Calculations at the LDA level in Quantum ESPRESSO are used here to find, one by one, which of 8 crystals that contain niobium has a maximum atomic spin moment of 1.060 μB, within 0.100 μB. Earlier calculations already provide volume per atom for all candidates, summarised in this table.

```
candidate,volume per atom (Å³)
Ta2NbMoO8 (Cmm2),11.180
LiNbFeO4 (Imma),10.693
NbVO4 (Pmn2_1),10.466
TaNbV2O8 (Pm),10.509
LiNbCrO4 (Imma),10.203
HfTiNbO6 (P3m1),9.752
TiNbO4 (P-4m2),9.680
LiNbMnO4 (Imma),10.759
```

Earlier results for crystals that contain niobium show that those with a larger volume per atom mostly have a larger maximum atomic spin moment. This guides the choice among the candidates. The search begins with TaNbV2O8, which gives 1.182 μB. Since the result is above the target, NbVO4 is chosen next for its smaller volume per atom of 10.466 Å³. Its result is 1.101 μB. This crystal is the one that was looked for, and the search ends here.